**Target mean nearest-neighbour distance: a search over crystals of space group Imm2**

Target: a mean nearest-neighbour distance of 2.9023 Å, within 0.0300 Å, among 10 crystals of space group Imm2. Candidates are computed one by one using HSE06 in the unnamed plane-wave code. Each candidate with its known mean atomic mass:

```
candidate	mean atomic mass (u)
ZrTiMoN3	46.2
Zr3Mn3Ir3SiGe2	99.0
ScGa2InO6	39.5
Nb2CN	53.0
Ag2Au6Sn	168.5
ScAu7Pt	179.9
ScGa2InS6	49.2
ScGa2InSe6	77.3
W4SiGe7	106.0
Cu2SiTe3	89.7
```

Following earlier results for crystals of space group Imm2, in which a higher mean atomic mass mostly came with a larger mean nearest-neighbour distance, the choice is made accordingly. For Nb2CN, the first candidate, the result is 2.2137 Å. Too low. Next is Ag2Au6Sn, with the higher mean atomic mass of 168.5 u, giving 2.9156 Å. This lies close enough to the target of 2.9023 Å, which makes this crystal the answer.